The question is which strain along [1-100] under uniaxial stress brings the density of FeCo9 (P-6m2) to 8.59 g/cm³, within 0.01 g/cm³. Calculations with MEAM in LAMMPS 22 Jul 2025 answer it. The available settings are limited to 0, +1.5, +3 and +4.5 %.

Starting at 0 %, the calculation gives 8.75 g/cm³. The result so far is too high, and stretching a crystal usually lowers its density. This points to +3 %, which gives 8.64 g/cm³. A straight line through the last two runs reaches the target at about +4.4 %. The nearest available setting, +4.5 %, gives 8.59 g/cm³. The target was 8.59 g/cm³. This result is within tolerance, and the search stops here.